At which pressure does the lattice parameter c of CuGe4Te2Se3 (I4mm) come to 28.1028 Å, within 0.0600 Å? This was determined from PET-OMat-S calculations in UPET 0.3.1. Within this study, runs can be made at 0, 1, 2, 3 and 4 GPa and at no other setting.

At 0 GPa, the initial calculation yields 29.1907 Å. At this stage the result was too high. It is known that pressure usually shortens the lattice parameters, so 1 GPa was chosen next, giving 28.8547 Å. Linear estimation from the last two results places the target near 3.2 GPa, so we ran 3 GPa, which yields 28.3026 Å. At 4 GPa, the setting closest to the linear estimate of 3.7 GPa, the result is 28.0835 Å. This lies within the tolerance, and the search for 28.1028 Å ended after four runs.